**Pressure needed for a target mean nearest-neighbour distance in Ga2AgAu (Heusler)**

Target: mean nearest-neighbour distance of Ga2AgAu (Heusler) at 2.75 Å ± 0.01 Å. Variable: pressure. Method PBE, program VASP. Runs are available only at 0, 3, 6 and 12 GPa.

First run at 0 GPa gives 2.87 Å. 3 GPa was chosen next because pressure usually brings the atoms closer together and the value so far is too high. It gives 2.83 Å.

Continue further, to 12 GPa: 2.75 Å. This is within the tolerance around the target of 2.75 Å, so the search ends here after three runs.